Our task is to find the pressure that brings the lattice parameter b of AlB7N8 (Cm) to 2.548 Å, within 0.001 Å. Each trial is a calculation with r2SCAN+D3(BJ), run in VASP. Only a fixed set of settings can be run: 0, 1, 2 and 4 GPa.

A first calculation at 0 GPa gives 2.557 Å. Here the result is too high. Since pressure usually shortens the lattice parameters, we can tell where to look rather than guess. The next run uses 2 GPa, and it yields 2.552 Å. The last two runs define a straight line. It meets the target at about 3.6 GPa, so we take the nearest setting, 4 GPa. The result is 2.548 Å. This is within the tolerance of the target, so the search ends after three runs.